# Finding the strain along [0001] under uniaxial stress that gives Mg5ZnTe6 (P-31m) a set density

The density of Mg5ZnTe6 (P-31m) depends on the strain along [0001] under uniaxial stress. We look for the setting that gives 5.187 g/cm³, within 0.006 g/cm³. Each run uses HISS+SOC in the unnamed plane-wave code. The runs exist for -2, -1, 0, +1 and +2 %, and for no other settings.

At 0 % the calculation gives 5.129 g/cm³.

Physics points the way here: stretching a crystal usually lowers its density. With the value too low, we pick -2 %. The result is 5.185 g/cm³.

This is close enough. We end the search here.